**Matching a required effective hole mass within a set of crystals that contain tellurium**

Calculations with vdW-DF-C09 in SIESTA 5.4.2 were run one candidate at a time to find which of 9 crystals that contain tellurium gives an effective hole mass of 1.50 mₑ within 0.06 mₑ. Before these calculations, all structures were relaxed with rev-vdW-DF2.

Values of minimum direct gap for all candidates, taken from previous calculations, were as follows.

```
candidate          minimum direct gap (eV)
W2Mo2TeSe7 (P3m1)                    0.843
Sc2Ge2Te5 (P-3m1)                    0.743
SnBi4Te7 (P-3m1)                     0.355
GeSnBi4Te8 (C2/m)                    0.433
Mo4Te7Se (Pm)                        0.813
Ge2TeSe (Pmc2_1)                     0.442
GeBi2Te4 (R3m)                       0.362
WMo3Te6Se2 (P3m1)                    0.690
WMo3Te5Se3 (P3m1)                    0.546
```

The choice was guided by earlier results for crystals that contain tellurium, among which a larger minimum direct gap mostly went with a larger effective hole mass.

1. The search started with GeSnBi4Te8, which gave 0.08 mₑ.
2. With the result too low, the search moved to a larger minimum direct gap: W2Mo2TeSe7 (0.843 eV), which gave 1.47 mₑ.

This crystal satisfied the criterion, and the search was closed.